## Tuning the change in volume per atom of SrCaTiSnO6 (Pmmm) by pressure

At which pressure does the change in volume per atom of SrCaTiSnO6 (Pmmm) reach -1.87 %, within 0.30 %? Calculations with PBEsol in VASP answer this. Calculations can be done at 2.5, 5, 7.5 and 10 GPa and at no other setting.

Starting at 10 GPa, the result is -5.04 %. A value that is too low at the outermost setting leaves a single direction open. The search therefore continues with 5 GPa and obtains -2.69 %.

A linear estimate from the last two runs puts the target at about 3.3 GPa. The nearest available setting, 2.5 GPa, gives -1.40 %. Since 2.5 GPa and 5 GPa are neighbours and their results bracket -1.87 % without either falling within the tolerance, the search stops here. Of the two, 2.5 GPa is closer, at -1.40 %, and a straight line between them meets the target at about 3.4 GPa.